The task: among 14 crystals that contain antimony, find one with a minimum direct gap of 0.688 eV, within 0.060 eV. Each candidate is calculated in turn with HSE06+D3(BJ) in VASP 6.6.1. The geometry was not relaxed here. That step used PBEsol beforehand.

The mean atomic mass of each candidate is already known:

```
candidate            mean atomic mass (u)
Al4GaSb5 (Imm2)                     78.65
GaInSb2 (P-4m2)                    107.02
BiSbTe2S (Cm)                      123.60
GaInSbP (P3m1)                      84.32
Na2SrCdSb2 (Pmc2_1)                 81.59
Al2Ga3InSb6 (P3m1)                  92.38
Sr3SbN (Pm-3m)                      79.73
Na3SbSe4 (I-43m)                    63.33
AlSb (Pa-3)                         74.37
Al5Sb2P3 (I-4m2)                    47.14
Al5SbAs2P2 (I-4m2)                  46.85
Rb2CuSbCl6 (P-3m1)                  56.89
LiSbTe2 (R-3m)                      95.97
AlB2Sb2As (P3m1)                    61.17
```

A rule from earlier results applies to crystals that contain antimony. Those with a higher mean atomic mass mostly have a smaller minimum direct gap. So the mean atomic mass guides the choice.

First up: Na3SbSe4, with a minimum direct gap of 1.820 eV. The value is above the target. Next is Al2Ga3InSb6, with a higher mean atomic mass of 92.38 u. It gives 0.710 eV. This is within the tolerance. It is the crystal we were looking for.